**Finding the share of Be replaced by Zn that gives BeF2 (P6_222) a chosen formation energy**

The task is to find the share of Be replaced by Zn at which the formation energy of BeF2 (P6_222) reaches -2.668 eV/atom, within 0.070 eV/atom. We answer this with SevenNet-l3i5+D3(BJ) calculations in SevenNet. Runs are limited to 0, 33.3, 66.7 and 100 %, and no other setting can be chosen.

The first run, at 100 %, gives -2.163 eV/atom.

With the first result too high and the first setting already at the edge of the range, there is only one direction left to search. Running 33.3 % next gives -2.898 eV/atom.

Drawing a straight line through the last two results, we expect the target near 54 %. We run the closest available setting, 66.7 %, and get -2.530 eV/atom.

The workflow stops here and reports that no setting reaches the target. The target of -2.668 eV/atom lies between the results of the adjacent settings 33.3 % and 66.7 %, and neither is within the tolerance. Of the two, 66.7 % is closer, giving -2.530 eV/atom. A linear estimate between them suggests about 54 %.